Which biaxial strain in its plane brings the electron affinity of LuYCl6 (single layer) to 2.46 eV, within 0.01 eV, was established by successive HSE06@PBE calculations with GPAW 26.7.0. The atomic positions and cell shapes had been optimized beforehand with PBEsol. Only the settings 0, +0.75, +1.5 and +3 % can be examined, as the runs are restricted to these values.

A first run at 0 % produces 2.52 eV. With the first run placed at one end of the range of settings and its result too high, the remaining candidates all lay on one side, and the following run, at +0.75 %, gave 2.49 eV. Drawing a straight line through the last two points suggests a setting of about +1.50 %. The calculation at +1.5 %, the nearest possible value, gives 2.46 eV. This is close enough to the target of 2.46 eV, and the search ended after three runs.

In the table below, the runs described above appear in the sequence in which they were performed.

| strain (%) | electron affinity (eV) |
|---|---|
| 0 | 2.52 |
| 0.75 | 2.49 |
| 1.5 | 2.46 |